### A crystal with a chosen formation energy among crystals of space group P6_3mc

Among 11 crystals of space group P6_3mc, we search for a formation energy of -0.89 eV/atom, with a tolerance of 0.09 eV/atom. The formation energy is calculated for one candidate after another, with PBE+U in VASP. The following table gives the volume per atom of every candidate, taken from earlier calculations.

| candidate | volume per atom (Å³) |
|---|---|
| Ni3Cu2SbO8 | 10.8 |
| Fe2Ni3GeO8 | 10.5 |
| Na3Eu3GeAs4 | 27.9 |
| Cs3K3FeO4 | 29.3 |
| Na3NiAg3O4 | 16.5 |
| BaGdSi4N7 | 12.5 |
| K2MnF6 | 15.6 |
| Li2Ti3VO8 | 10.7 |
| Cr3AgF10 | 15.7 |
| Na3CoAg3O4 | 14.3 |
| Eu3Au8Sn4 | 23.7 |

The choice was guided by earlier results for crystals of space group P6_3mc. In that group, those with a larger volume per atom mostly have a higher formation energy.

The search begins with BaGdSi4N7. Its formation energy is -1.42 eV/atom. The result is below the target. The next candidate should have a larger volume per atom. We choose Na3NiAg3O4, at 16.5 Å³. It gives -0.87 eV/atom. It meets the target within the tolerance. The search needed two runs to find this crystal.